Ti2AlN (P6_3/mmc): setting the volume per atom by adjusting the biaxial strain in the (0001) plane

The question was at which biaxial strain in the (0001) plane the volume per atom of Ti2AlN (P6_3/mmc) reaches 13.052 Å³, to within 0.010 Å³. I've tried to answer it with PBEsol calculations in the unnamed plane-wave code. The calculations can only be run at -0.5, 0, +0.5 and +1 %.

A first calculation at 0 % came out at 12.868 Å³. So far the value had come out too low. As stretching a crystal usually gives it more volume, the sensible next step was +0.5 %, and that run gave 12.957 Å³. Fitting a straight line to the last two runs points to about +1.03 %. The run at +1 %, as close to that as the settings allow, gave 13.046 Å³. That falls within the tolerance, so no further runs were needed.